The aim is to find which of 9 crystals of three elements has a density of 4.455 g/cm³, within 0.100 g/cm³. The density is calculated for one candidate at a time, with r2SCAN+rVV10 in the unnamed code. The mean atomic mass of each candidate is already known and listed below.

```
candidate  structure  mean atomic mass (u)
GeSb2S4          R3m                    63
Zn2HgS3           P1                    71
SnHCl2        P2_1/c                    48
Ti2MoSe6        C2/m                    74
MnNiO3           R-3                    32
NiCu2Sn      Heusler                    76
GaAlAs2        P-4m2                    62
MgSiN2           R3m                    20
ZrSiO4      I4_1/amd                    31
```

Earlier results for crystals of three elements show that those with a higher mean atomic mass mostly have a higher density. This guides the choice of candidates. SnHCl2 is calculated first. The result is 3.218 g/cm³. Being below the target, this calls for a candidate with a higher mean atomic mass. GaAlAs2, at 62 u, gives 4.524 g/cm³. This value is within the tolerance. The search thus ends after two runs with this crystal.